For SrPb3 (Cu3Au type), we look for the biaxial strain in the (111) plane that brings the density to 9.51 g/cm³, to within 0.02 g/cm³, using PET-OMAD-S calculations in UPET. For this, the options are 0, +1, +2 and +3 %, with nothing outside that list.

The search opens with a run at +3 %. The result is 9.38 g/cm³. The current value is too low. It is known that stretching a crystal usually lowers its density, so +1 % is the sensible next setting. It gives 9.62 g/cm³. The last two runs, joined by a straight line, suggest about +1.9 %. At +2 %, the nearest setting on offer, the result is 9.50 g/cm³. This result is within tolerance, and the search is done.